Target: a density of 6.450 g/cm³, within 0.100 g/cm³, among 8 crystals that contain tellurium. Each candidate is calculated in turn with SevenNet-l3i5 in SevenNet 0.13.0. The candidates, with their known mean atomic mass:

| candidate | structure | mean atomic mass (u) |
|---|---|---|
| Ta4AlTe8 | F-43m | 136.3 |
| MgTe | wurtzite | 76.0 |
| GaAuTe2 | P4/nmm | 130.5 |
| MgZnCdTe3 | P3m1 | 97.5 |
| TiPbTeO2 | P4mm | 82.9 |
| Zn2TeS | R3m | 72.6 |
| Hg2TeS | P4/mmm | 140.2 |
| LiAlTe2 | R-3m | 72.3 |

Earlier results for crystals that contain tellurium show that those with a higher mean atomic mass mostly have a higher density, which guides the choice. The first candidate is Hg2TeS, with a density of 9.057 g/cm³. The result is too high. Next is MgZnCdTe3, whose mean atomic mass is lower (97.5 u), giving 4.839 g/cm³. To raise the result, GaAuTe2 is chosen for its higher mean atomic mass of 130.5 u. It gives 8.540 g/cm³. Of the values computed in three runs, the one for MgZnCdTe3 (4.839 g/cm³) came closest. By those results and the search rule, the wanted crystal should have a mean atomic mass between 97.5 u and 130.5 u. No untried candidate falls there, so the search ends without a result.